### A survey of crystals of space group Fd-3m for a prescribed density

Among 12 crystals of space group Fd-3m, a crystal is sought with a density of 5.3 g/cm³, within a tolerance of 0.2 g/cm³. The density of each candidate is calculated in turn with r2SCAN+rVV10, using VASP. For each candidate, the mean atomic mass is already available and is listed below.

| candidate | mean atomic mass (u) |
|---|---|
| RbOs2Se6 | 104 |
| Bi2O3 | 93 |
| As2O3 | 40 |
| LiZn | 36 |
| RbOs2O6 | 62 |
| Y2Ti2O7 | 35 |
| CrSe2 | 70 |
| SnS2 | 61 |
| ZnCd | 89 |
| RbOs2S6 | 73 |
| RbOs2C6 | 60 |
| ZnCu | 64 |

The choice is guided by a trend in earlier results for crystals of space group Fd-3m: those with a higher mean atomic mass mostly show a higher density.

LiZn is calculated first and gives 4.3 g/cm³. This result is too low, so a crystal with a higher mean atomic mass is taken next: As2O3, with a mean atomic mass of 40 u. It gives 4.1 g/cm³. Against the expected tendency, As2O3 lies further from the target than before. The mean atomic mass evidently does not determine the outcome on its own, and the search proceeds. To raise the result, the search moves to a higher mean atomic mass, selecting SnS2 (61 u). The value obtained is 4.4 g/cm³. Since the value falls short of the target, the next candidate should have a higher mean atomic mass. The choice falls on RbOs2S6 (73 u), which gives 5.1 g/cm³. This crystal is therefore the one sought, and the search ends.